We search 10 crystals that contain zirconium for a maximum zone-centre phonon frequency without LO shift of 578.1 cm⁻¹, within 10.0 cm⁻¹. Each candidate needs its own calculation. These use SevenNet-0 in SevenNet 0.13.0.

The mean nearest-neighbour distance of each candidate was calculated earlier. The next table gives these values.

```
candidate   structure  mean nearest-neighbour distance (Å)
Sr3ZrSn2O9      P-3m1                                2.229
ZrTiCrN3         I4mm                                2.092
Zr2TiSiO8         I-4                                1.829
SrSc2ZrO6         R32                                2.067
ZrTiGe2O6        Pmm2                                1.964
ZrNbW2C4         C2/m                                2.197
ZrHfTaN3         P3m1                                2.237
ZrHfSi4          P2/c                                2.596
Zr2HfCN2         I4mm                                2.292
Zr4HfC2O3        R-3m                                2.285
```

For crystals that contain zirconium, earlier results link two properties. A larger mean nearest-neighbour distance mostly comes with a lower maximum zone-centre phonon frequency without LO shift. We pick candidates with this in mind. First comes ZrTiGe2O6. The calculated maximum zone-centre phonon frequency without LO shift is 884.5 cm⁻¹. We are above the target. Next is Zr4HfC2O3, with a larger mean nearest-neighbour distance of 2.285 Å. Its result is 481.3 cm⁻¹. The last two results give a linear estimate. The target should lie at a mean nearest-neighbour distance of about 2.208 Å. Among those left, ZrNbW2C4 is closest at 2.197 Å. It yields 579.2 cm⁻¹. This crystal meets the tolerance. The search ends after three runs.